The question is which of the 10 crystals that contain selenium reaches a density of 4.034 g/cm³ within 0.100 g/cm³. Each candidate gets its own calculation with HSE06+D3 in VASP.

The candidates and their known mean atomic mass are as follows:

| candidate | mean atomic mass (u) |
|---|---|
| Ga4Se3S (Cm) | 68.5 |
| H3SeC4 (P2_1/c) | 16.3 |
| WSeS (C2/m) | 98.3 |
| Sc3SbTe4Se2 (Pm) | 92.5 |
| Al3InSe4 (Cm) | 64.0 |
| Zr3SeS5 (R3) | 57.0 |
| In4Sb4Se3S (Cm) | 101.3 |
| InSe (P6_3/mmc) | 96.9 |
| HfSe2 (CdI2 type) | 112.1 |
| Al2TeSe (P3m1) | 65.1 |

In crystals that contain selenium, mean atomic mass and density mostly rise together, according to earlier results. So a higher mean atomic mass points to a higher density. This guides the choice.

The search starts with WSeS. The result is 8.513 g/cm³.

The value is too high. So the next pick is Zr3SeS5, whose mean atomic mass is lower, at 57.0 u. It gives 3.992 g/cm³.

This is the crystal that was sought. The search ends.